Target: a density of 6.9 g/cm³, within 0.1 g/cm³, for one of 15 crystals that contain oxygen. Calculations are done one at a time with MACE-MPA-0+D3(BJ) in MACE 0.3.16.

Already available for all candidates is the mean atomic mass:

| candidate | mean atomic mass (u) |
|---|---|
| AsP2H5O10 (P-1) | 16.8 |
| MgZn3O4 (P3m1) | 35.6 |
| HfCdO3 (R32) | 67.8 |
| LaScTa2O8 (Cm) | 56.1 |
| BaCaZr2O6 (Fm-3m) | 45.6 |
| NaTaO3 (P4/mbm) | 50.4 |
| NaHfTiBiO6 (F-43m) | 55.4 |
| MgGa4CdO8 (F-43m) | 38.8 |
| NbIBrO (C2) | 78.9 |
| ScTi2AgO6 (I-42m) | 34.5 |
| LuGaO3 (R3c) | 58.5 |
| ZrHf3O8 (P-43m) | 62.9 |
| BaSrBi4O12 (P2/m) | 69.6 |
| Ba2HfTiO6 (P4mm) | 59.7 |
| Sr2HfPbO6 (P4/m) | 65.7 |

Earlier results for crystals that contain oxygen show that those with a higher mean atomic mass mostly have a higher density. This guides the choice.

First candidate: HfCdO3, with a density of 8.5 g/cm³. Since the value is too high, a crystal with a lower mean atomic mass is chosen next. This is NaTaO3, with 50.4 u, and it gives 7.0 g/cm³. Match found. The search ends with this crystal.